We search 14 crystals of space group I4mm for a maximum zone-centre phonon frequency without LO shift of 209 cm⁻¹, within 30 cm⁻¹, and calculate the maximum zone-centre phonon frequency without LO shift for one candidate at a time with PET-OMat-S in UPET 0.3.1. Each candidate's mean nearest-neighbour distance is known from earlier calculations. The values are as follows.

| candidate | mean nearest-neighbour distance (Å) |
|---|---|
| Sc2AlGa2N5 | 2.067 |
| HfVRuN3 | 2.053 |
| Nb3MoCN2 | 2.142 |
| MnFeCo | 2.453 |
| Al3NiRu | 2.531 |
| NbMoO5 | 1.901 |
| Al3CoCu | 2.523 |
| Cd2SnSe2S | 2.748 |
| BaHfNiO4 | 2.095 |
| Ge4SnTe2S3 | 2.650 |
| YCdPt | 2.952 |
| ZrHfNbN3 | 2.214 |
| YAlInN3 | 2.095 |
| TaSbO5 | 1.914 |

The choice follows a trend from earlier results. In crystals of space group I4mm, the maximum zone-centre phonon frequency without LO shift is mostly lower when the mean nearest-neighbour distance is larger.

We begin the search with HfVRuN3. Its maximum zone-centre phonon frequency without LO shift comes out as 673 cm⁻¹. Because the result is too high, we move to a larger mean nearest-neighbour distance and choose Ge4SnTe2S3 (2.650 Å). Its result is 281 cm⁻¹. A linear estimate from the last two results points to a mean nearest-neighbour distance of about 2.760 Å. Cd2SnSe2S comes closest among those left, with 2.748 Å, and gives 206 cm⁻¹. This matches 209 cm⁻¹ within the tolerance, so the search ends here after three runs.